**Adjustment of share of F replaced by H to set the median optical transition energy of CaF2 (fluorite)**

Question: at which share of F replaced by H does the median optical transition energy of CaF2 (fluorite) reach 7.05 eV, within 0.20 eV? The answer is obtained from r2SCAN+rVV10 calculations in VASP 6.6.1. The calculations used structures previously relaxed with HSE06. Calculations are available only at 0, 37.5, 50, 87.5 and 100 %.

Starting at 0 %, the value obtained is 13.02 eV. The value from the first run, taken at the outermost setting, was too high. This left one side of the range open, and 50 % was tried next, with the result 9.21 eV. A straight line through the last two runs reaches the target at about 78 %. The nearest available setting is 87.5 %, which gives 7.08 eV. This is within the tolerance of the target, and the search ends.